## Worked exercise: searching crystals that contain thallium for a given minimum direct gap

We are given 8 crystals that contain thallium. We look for one whose minimum direct gap equals 1.85 eV to within 0.20 eV. Each candidate is calculated separately with G0W0@PBE in VASP. The crystal structures were relaxed beforehand with r2SCAN.

Each candidate's mean atomic mass is given below. These values are known before the search begins.

| candidate | mean atomic mass (u) |
|---|---|
| LaTlTe2 (R-3m) | 150 |
| CaTlF3 (cubic perovskite) | 60 |
| YTlTe2 (I4/mcm) | 137 |
| YTlSe2 (I4/mcm) | 113 |
| Tl2SiF6 (Fm-3m) | 61 |
| NaTl2RhF6 (Fm-3m) | 65 |
| GaTlS2 (I4/mcm) | 85 |
| Tl2SnAs2S6 (P-3) | 79 |

Earlier results give us a guide for crystals that contain thallium. In them, the mean atomic mass and the minimum direct gap mostly move in opposite directions. So a higher mean atomic mass points to a smaller minimum direct gap. The first candidate is YTlSe2. Its minimum direct gap comes out as 2.12 eV. We are above the target. We therefore move to a higher mean atomic mass. The candidate YTlTe2 has 137 u and gives 1.80 eV. The result for YTlTe2, 1.80 eV, meets the target of 1.85 eV. The search took two runs.